**Tuning the transverse strain of GaP (zinc blende) by strain along [111] under uniaxial stress**

This search seeks the strain along [111] under uniaxial stress for which GaP (zinc blende) has a transverse strain of -0.166 %, with a tolerance of 0.040 %. Each run is an LDA calculation performed in CP2K. Within this study, a crystal can be evaluated at -2, -1, +1 and +2 % only.

A first calculation is made at -1 % and returns 0.193 %. So far the value is too high. It is known that a crystal that is stretched in one direction usually shrinks across it. The search therefore moves to +2 %, and the result is -0.352 %. A linear estimate from the two latest runs gives approximately +1.0 %. The nearest available setting is +1 %, where the result is -0.182 %. This value satisfies the tolerance, and the search therefore ends.